This search aims to identify, among 13 crystals that contain indium, one whose maximum zone-centre phonon frequency without LO shift equals 597 cm⁻¹ within 20 cm⁻¹. The maximum zone-centre phonon frequency without LO shift of each candidate is computed individually with LDA in CP2K.

For each candidate, the mean nearest-neighbour distance has already been calculated. The values are as follows.

```
candidate           mean nearest-neighbour distance (Å)
In2BiSb (P4mm)                                    3.006
YIn3 (Cu3Au type)                                 3.191
AlIn2Sb2P (I-4m2)                                 2.605
In4SbAs2P (P3m1)                                  2.610
GaInAs2 (P-4m2)                                   2.496
Ga3InTe2Se2 (P3m1)                                2.549
InAlSb2 (R3m)                                     2.678
Y2InN3 (I4/mmm)                                   2.342
InBr (Cmcm)                                       2.962
InI (Cmcm)                                        3.182
Y2GaInSe6 (P-6m2)                                 2.627
In3BAs2P2 (Pmm2)                                  2.297
GaInSe3 (R32)                                     2.598
```

Earlier results for crystals that contain indium show that those with a larger mean nearest-neighbour distance mostly have a lower maximum zone-centre phonon frequency without LO shift. This guides the choice of candidates. Beginning with In2BiSb, the calculation yields a maximum zone-centre phonon frequency without LO shift of 139 cm⁻¹. Since the value falls short of the target, the next candidate should have a smaller mean nearest-neighbour distance. The calculation for In3BAs2P2, whose mean nearest-neighbour distance is 2.297 Å, gives 591 cm⁻¹. This lies within the tolerance, and the crystal is accordingly the one being looked for.